## Matching a target Grüneisen parameter within a set of crystals that contain palladium

Search among 10 crystals that contain palladium for a Grüneisen parameter of 2.33, within 0.04. Method: PET-OMAD-S in UPET 0.3.1, one candidate per run.

For each candidate, the bulk modulus is already available from earlier calculations. Values are listed below.

```
candidate	bulk modulus (GPa)
Rb2PdC2 (P-3m1)	34.2
Ga2Pd (antifluorite)	105.5
HfPdSn (half-Heusler)	135.6
TiAlPd2 (Heusler)	158.3
PdSb2 (Pa-3)	94.9
ScGaPd2 (Heusler)	134.3
PdGe2 (fluorite)	106.8
VPd2 (Immm)	212.0
Be5Pd (F-43m)	145.7
TaPd2 (Immm)	215.6
```

The choice relies on earlier results for crystals that contain palladium: where the bulk modulus is higher, the Grüneisen parameter is mostly larger.

The search begins with Ga2Pd, which gives 1.90.

That is too low. Next comes a crystal with a higher bulk modulus: Be5Pd, at 145.7 GPa. It gives 1.59.

The value for Be5Pd departs from the target, against expectation from bulk modulus. Other factors matter. The search continues. Since the result falls short of the target, the next candidate is chosen with a higher bulk modulus. This is TaPd2, with a bulk modulus of 215.6 GPa, and its calculation yields 2.32.

This crystal is the one sought. Search complete.